We look for the biaxial strain in the (11-20) plane at which SiGe6Sn5 (P3m1) has a volume per atom of 27.08 Å³, within 0.04 Å³, using GFN1-xTB in tblite. The set of possible settings is limited to -3, -2, -1 and 0 %.

Starting at 0 %, we get 27.55 Å³. So far the result is too high, and stretching a crystal usually gives it more volume. That points to -2 % as the next setting. It gives 27.06 Å³. This is within the tolerance, so the search ends here. If we interpolate between the runs, 27.08 Å³ itself corresponds to about -1.92 %.